Screening films that contain lanthanum by minimum direct gap

Using r2SCAN in the unnamed plane-wave code, we calculate the minimum direct gap of 12 films that contain lanthanum one at a time until one comes to 3.224 eV, within 0.200 eV. The following table summarises what earlier calculations tell us about the mean nearest-neighbour distance of each candidate.

| candidate | crystal structure | film | mean nearest-neighbour distance (Å) |
|---|---|---|---|
| LaSbO4(010) | Pbcn | 6.5 Å | 2.0105 |
| LaNbO4(101) | I4_1/a | 4.9 Å | 1.9184 |
| LaOF(0001) | R-3m | 13.4 Å | 2.4548 |
| La2SbTe3(100) | P4/nmm | 8.8 Å | 3.1205 |
| LaTaO4(110) | Cmc2_1 | 11.4 Å | 1.9864 |
| LaBiTe2O(110) | P4/nmm | 8.5 Å | 2.6351 |
| LaYO3(10-10) | R32 | 3.5 Å | 2.1731 |
| La2MgHfO6(11-20) | R-3 | 8.6 Å | 2.0835 |
| La3LuO6(010) | Cm | 3.8 Å | 2.2047 |
| LaNiBi(110) | half-Heusler | 11.7 Å | 2.6917 |
| LaBC(100) | I4mm | 9.9 Å | 1.8039 |
| LaCoSi(100) | P4/nmm | 4.0 Å | 2.2562 |

To choose the next candidate, we rely on a trend seen in earlier results for films that contain lanthanum: a larger mean nearest-neighbour distance mostly comes with a smaller minimum direct gap.

For the first candidate, La2MgHfO6(11-20), the calculation gives 4.172 eV. The result is above the target, so we pick a crystal with a larger mean nearest-neighbour distance. La3LuO6(010), at 2.2047 Å, gives 3.345 eV. With this result inside the tolerance, the search has found its crystal after two runs.